Biaxial strain in the (001) plane and the volume per atom of Ta2Nb3C2N3 (Amm2)

We seek the biaxial strain in the (001) plane for which the calculated volume per atom of Ta2Nb3C2N3 (Amm2) equals 11.33 Å³ within 0.03 Å³. All runs use r2SCAN in VASP. The setting can take only the values -1, 0, +1 and +2 %, and each run uses one of these.

The first run, at 0 %, gives 11.10 Å³. Result so far: too low. Physical basis for the next step: stretching a crystal usually gives it more volume. Next setting: +2 %, giving 11.42 Å³. A straight line through the last two runs reaches the target at about +1.4 %. The nearest available setting is +1 %, which gives 11.26 Å³. Results for the neighbouring settings +1 % and +2 % enclose the target of 11.33 Å³, but no available setting lies within the tolerance. The best result is that of +1 %: 11.26 Å³. A linear estimate places the target at about +1.4 %.